Calculations with PET-MAD-S 1.6 in UPET 0.3.1 serve to establish the share of Ta replaced by Nb at which TaC (rock salt) attains a Young's modulus of 348.6 GPa, within 3.0 GPa. The available runs are restricted to the settings 0, 25, 50, 75 and 100 %.

The first run, at 100 %, gives 277.3 GPa. Because the initial run was made at the extreme setting and its value was too low, the search could continue in one direction only. At 50 % the value is 340.2 GPa. The direction of the last step was correct, but the target was not reached. Continuing to 25 % gives 350.3 GPa. The target of 348.6 GPa is reached at 25 %, where the result is 350.3 GPa, after three runs. An interpolation between the runs gives about 29.2 % for exactly 348.6 GPa.